I search for the pressure that gives Sc3V3Bi2 (Amm2) a mean nearest-neighbour distance of 2.777 Å, within 0.001 Å. The runs use PET-OMat-S in UPET 0.3.1. Keep in mind that the setup allows 0, 0.5, 1 and 2 GPa and nothing else.

At 0 GPa, the first run comes out at 2.783 Å. The value so far is too high. Since pressure usually brings the atoms closer together, I move to 1 GPa, which gives 2.777 Å. This meets the target 2.777 Å within the tolerance, so no further runs are needed.